For a set of 12 crystals that contain mercury, a candidate with an effective electron mass of 0.52 mₑ, within 0.02 mₑ, was sought. The calculations were performed with VASP and r2SCAN, one candidate at a time.

Earlier calculations provide the band gap for every candidate. These values are given below.

| candidate | structure | band gap (eV) |
|---|---|---|
| CaHgF4 | P4/mmm | 2.997 |
| MgZn4HgSe2S4 | Cm | 1.532 |
| Zn2CdHg2PbS6 | P1 | 1.104 |
| Mg3Hg3SeS5 | P3m1 | 0.493 |
| Mg4Hg2Te4SeS | C2 | 1.367 |
| MgHg2Te3 | I-4m2 | 0.478 |
| ZnBeCdHgS4 | Cm | 1.210 |
| Na2HgO2 | I4/mmm | 2.057 |
| NaAlHg2S4 | I-42m | 1.330 |
| Zn2CdHgTe4 | Cm | 0.815 |
| Zn3CdHg2S6 | Cm | 1.110 |
| BeHgS2 | R3m | 1.204 |

Candidates were selected with the help of earlier results for crystals that contain mercury, which show that a larger band gap mostly coincides with a larger effective electron mass.

A value of 0.07 mₑ was obtained for the first candidate, Zn2CdHgTe4.

A crystal with a larger band gap was required, since the result was too low. For CaHgF4, with 2.997 eV, the calculation yielded 0.52 mₑ.

With this value, the crystal sought was found, and no further candidates were examined.